# Value of pressure giving a required density for AlAgSe2 (I-42d)

The density of AlAgSe2 (I-42d) is to reach 4.83 g/cm³, within 0.01 g/cm³, by choice of the pressure. Runs use MACE-MPA-0 in MACE. No settings other than 0, 0.5, 1, 1.5 and 2 GPa are available for runs.

The first run, at 0 GPa, gives 4.79 g/cm³.

So far the result is too low, and because pressure raises the density, the search moves to 0.5 GPa: 4.83 g/cm³.

This is within the tolerance. The search is complete after two runs.